Finding the biaxial strain in the (111) plane that gives GaAs (zinc blende) a target longitudinal speed of sound

Goal: a longitudinal speed of sound of 5.187 km/s (tolerance 0.010 km/s) for GaAs (zinc blende), by adjusting the biaxial strain in the (111) plane. Method: PBEsol in Quantum ESPRESSO. Only the settings -4.5, -3, -1.5 and 0 % are open to me for calculations.

At 0 %, the first result was 4.904 km/s.

I started at the end of the available range and got a value that was too low. That leaves only the settings on one side, and I continued with -1.5 %, which gave 5.013 km/s.

The linear estimate from the two latest runs is -3.9 %. Taking the nearest setting, -4.5 %, I obtained 5.193 km/s.

The result lies within the tolerance of the target, so no further runs are needed.

I summarize the runs in the table that follows, keeping the order in which they were run.

| strain (%) | longitudinal speed of sound (km/s) |
|---|---|
| 0 | 4.904 |
| -1.5 | 5.013 |
| -4.5 | 5.193 |